For 8 crystals that contain indium, the Fermi velocity is not yet known. The crystal that reaches 11.040 ×10⁵ m/s, within 0.300 ×10⁵ m/s, is located by calculating the candidates successively with revPBE in GPAW 26.7.0.

For each of the candidates, the volume per atom is already known from previous calculations and is shown below.

```
candidate     structure  volume per atom (Å³)
In2Pt      antifluorite                  22.9
Mg3In        Cu3Au type                  23.4
InAuPtSn          F-43m                  20.6
InSb          CsCl type                  27.9
InPd          CsCl type                  18.4
InPt3        Cu3Au type                  16.8
InRh          CsCl type                  17.3
InFeCo2         Heusler                  13.6
```

Earlier results for crystals that contain indium show that those with a larger volume per atom mostly have a higher Fermi velocity. This guides the choice of candidates.

Mg3In is calculated first and gives 10.408 ×10⁵ m/s. As the result falls short of the target, the next candidate should have a larger volume per atom. InSb, with 27.9 Å³, gives 11.287 ×10⁵ m/s. This value agrees with the target of 11.040 ×10⁵ m/s within the tolerance, so this crystal is the one sought.